Target: a lattice parameter a of 3.666 Å (within 0.010 Å) for Y2O3 (P-3m1). The share of O replaced by As is varied and each setting is calculated with PET-OMat-S in UPET. The answer is limited to the computed settings, which are 0, 3.7, 5.56 and 11.11 %.

The search begins at 3.7 % with a result of 3.759 Å.

Above target, direction unknown: a run at 11.11 % gives 3.917 Å.

Wrong direction: the next run is at 0 %, on the other side, giving 3.667 Å.

This value is close enough to 3.666 Å, so no further runs are needed. Total: three runs.